## Screening of films that contain gallium for a specified work function

The question is which of 8 films that contain gallium has a work function of 4.7 eV, within 0.1 eV. The work function is calculated with r2SCAN in the unnamed code, one candidate at a time. For each candidate, the mean nearest-neighbour distance had already been calculated. These values are as follows.

```
candidate             crystal structure                     film  mean nearest-neighbour distance (Å)
Lu2AlGaB8(010)                     Amm2                    4.6 Å                                1.951
BaZnGaPt(11-20)                     R3m                    8.8 Å                                2.697
GaPt(001)                         P2_13                    7.5 Å                                2.538
GaNi7P2(100)                     I4/mmm                    7.2 Å                                2.234
Li2Zn5Ga5Cu3Ir5(100)                  –  10 Å, Li at the surface                                2.574
MgGa2SiN4(100)                    I-42m                    4.5 Å                                1.805
Ga3InPt2(001)                         –   8 Å, In at the surface                                2.597
YGaPt2(11-20)                  P6_3/mmc                   10.8 Å                                2.655
```

For films that contain gallium, earlier calculations indicate that the work function is mostly smaller where the mean nearest-neighbour distance is larger. The search made use of this.

Starting with MgGa2SiN4(100), the calculation gives a work function of 5.8 eV. As the value is above the target, GaNi7P2(100) is chosen next for its larger mean nearest-neighbour distance of 2.234 Å, and it gives 4.7 eV. This crystal is therefore the one that was sought, and the search ended there.